This entry searches 11 crystals that contain silicon for one with a volume per atom of 27.162 Å³, within 0.600 Å³. Candidates are calculated one by one with MACE-MPA-0 in MACE. The mean atomic mass is known for all candidates and is given here.

```
candidate	mean atomic mass (u)
Ni7PdSi8 (Pm)	46
CoPd2RuSi8 (P4mm)	50
Cd3SiO5 (P4/nmm)	49
Lu2AlSi2 (Immm)	87
Ce2NiSi3 (P-6m2)	71
Si2GeSn (P3m1)	62
ZnSiTe3 (R3c)	95
ZrHfSiSnO8 (I-4m2)	45
SiC2O6 (C222)	16
Si3CO8 (C2/m)	19
Si3GePb2 (F222)	95
```

For crystals that contain silicon, mean atomic mass and volume per atom mostly rise together: a higher mean atomic mass, a larger volume per atom. This guides which candidate comes next.

1. Starting with Cd3SiO5 gives a volume per atom of 13.466 Å³.
2. Too low, so the search moves to a higher mean atomic mass. ZnSiTe3 has 95 u and gives 26.958 Å³.

That matches 27.162 Å³. Search done after two runs.